**Finding the strain along the line at right angles to a shortest lattice vector under uniaxial stress that gives PtSnSe2S2 (single layer) the wanted minimum direct gap**

Using GLLB-SC in GPAW 26.7.0, we look for the strain along the line at right angles to a shortest lattice vector under uniaxial stress at which the minimum direct gap of PtSnSe2S2 (single layer) equals 1.994 eV to within 0.004 eV. The crystal structures had been relaxed with r2SCAN before these calculations. Keep in mind that calculations are available only at 0, +0.5, +1 and +2 %, so the answer has to be one of these settings.

We start at +0.5 % and obtain 1.972 eV.

Too low. To learn which direction helps, we make a second run at 0 % and obtain 1.994 eV.

This is within the tolerance, so the search stops here.